Selecting among films with (100) faces by work function

This section follows a search through 12 films with (100) faces for a work function of 4.20 eV, with a tolerance of 0.06 eV, where each candidate was calculated in turn with PBEsol in Quantum ESPRESSO. Previous calculations supply the mean nearest-neighbour distance for all candidates, listed in the table that follows.

```
candidate       crystal structure                    film  mean nearest-neighbour distance (Å)
NbMo2(100)                   Fmmm                   7.9 Å                                 2.56
Ca3Hg2(100)                     –  8 Å, Hg at the surface                                 3.09
LiZr(100)                  P4/nmm                   6.0 Å                                 2.95
CaLi2(100)                 I4/mmm                   5.7 Å                                 3.21
Co6Pd(100)                   C2/m                  11.8 Å                                 2.38
Sr2AlPd2(100)                Fdd2                  10.2 Å                                 2.71
Ti2O3(100)                   Pnma                   7.8 Å                                 1.98
FeCo(100)                    Cmmm                   5.6 Å                                 2.34
ScTaAl2(100)               Pmn2_1                   3.8 Å                                 2.65
LaCoAgGe2(100)              I-4m2                   4.2 Å                                 2.43
In(100)                    I4/mmm                   5.0 Å                                 3.28
ZrHfN2(100)                  Pmmn                   9.4 Å                                 2.17
```

Among films with (100) faces, a larger mean nearest-neighbour distance has mostly gone along with a smaller work function in earlier results, which served as a guide in this search. CaLi2(100) is taken first, and its work function comes to 2.94 eV. To raise the value, the search moves to a smaller mean nearest-neighbour distance and takes FeCo(100) (2.34 Å), which gives 4.25 eV. This is the crystal that was sought, and the search ends here.